The task: find one of 9 films that contain sulfur whose ionisation energy is 5.95 eV, within 0.05 eV. We calculate candidates one by one with PBE+D3(BJ) in SIESTA 5.4.2. We already know the band gap of every candidate from earlier calculations. Here they are.

| candidate | crystal structure | film | band gap (eV) |
|---|---|---|---|
| Zn2Cd2TeS3(11-20) | – | 8 Å, Te at the surface | 2.38 |
| In2CuPS2(100) | I-4m2 | 4.0 Å | 0.94 |
| CdS(10-10) | wurtzite | 10.7 Å | 1.65 |
| CdZnS2(11-20) | – | 8 Å, S at the surface | 2.41 |
| CdHgS2(11-20) | P3m1 | 6.3 Å | 1.83 |
| Li2SO4(100) | P2_1/c | 8.1 Å | 5.98 |
| ZnHgSeS(11-20) | P3m1 | 6.2 Å | 1.85 |
| MgCdSeS(11-20) | P3m1 | 12.5 Å | 2.27 |
| Ba2SO(11-20) | R-3m | 6.2 Å | 1.55 |

Earlier data on films that contain sulfur show a trend. Those with a larger band gap mostly also have a higher ionisation energy. We let this trend guide the search.

1. Li2SO4(100) goes first. It gives 7.24 eV.
2. We need a lower value, so we move to a smaller band gap. CdZnS2(11-20) has 2.41 eV and gives 6.07 eV.
3. Fit a straight line to the last two results. The target sits at a band gap of about 2.04 eV. ZnHgSeS(11-20), with 1.85 eV, is the best match left and yields 5.92 eV.

This crystal meets the target. No further calculation is needed.